Search over biaxial strain in the (10-10) plane for a target strain normal to the plane of Al3Cu2 (P-3m1)

The aim is a strain normal to the plane of 1.06 % for Al3Cu2 (P-3m1), within 0.20 %, and the biaxial strain in the (10-10) plane needed for it is determined by calculation (PBEsol, VASP). The choice of setting is confined to -1.6, -0.8, +0.8 and +1.6 %, as runs cannot be performed anywhere else.

A first run was made at +0.8 %, giving -0.64 %. With the value so far being too low, the search is moved towards -1.6 %, because a crystal that is stretched in a plane usually gets thinner across it. This run gives 1.55 %.

The linear estimate based on the last two runs is about -1.06 %. Since -0.8 % is the nearest available setting, it was chosen, giving 0.76 %. Neither -1.6 % nor -0.8 % gives a result within the tolerance, although the target of 1.06 % lies between their results and no setting exists between them. The setting -0.8 % comes closest, with 0.76 %. A linear estimate puts the target at about -1.10 %.

All completed runs are given in the following table, listed in the order in which they were made.

| strain (%) | normal strain (%) |
|---|---|
| 0.8 | -0.64 |
| -1.6 | 1.55 |
| -0.8 | 0.76 |